**Tuning the minimum direct gap of GaAgO2 (R-3m) by strain along [0001] under uniaxial stress**

Calculations with WC, performed in SIESTA 5.4.2, are used to determine the strain along [0001] under uniaxial stress at which GaAgO2 (R-3m) attains a minimum direct gap of 1.51 eV, within 0.02 eV. Calculations can be carried out only at the following settings: -0.8, 0, +0.8 and +1.6 %.

Starting at 0 %, the calculation gives 1.71 eV.
With the value too high and the trend unknown, the next run is placed at -0.8 %, giving 1.80 eV.
Drawing a straight line through the two latest results gives about +1.78 % for the target. The run is made at +1.6 %, the nearest available setting, and yields 1.50 eV.
This result lies within the tolerance, and the search ended.